The goal is the pressure at which RbPbBr3 (cubic perovskite) has a lattice parameter a of 5.560 Å, to within 0.020 Å. Runs use SCAN in VASP. Runs are only possible at the settings 0, 2, 4 and 6 GPa.

A first run at 0 GPa yields 5.893 Å.

So far the result is too high. It is known that pressure usually shortens the lattice parameters, so 2 GPa is the next setting to try. It gives 5.748 Å.

A straight line through the last two runs reaches the target at about 4.6 GPa. The nearest available setting is 4 GPa, which gives 5.642 Å.

A linear estimate from the last two points puts the target near 5.5 GPa. We run at 6 GPa, the closest setting, and get 5.558 Å.

The result lies within the tolerance, and the search ends after four runs.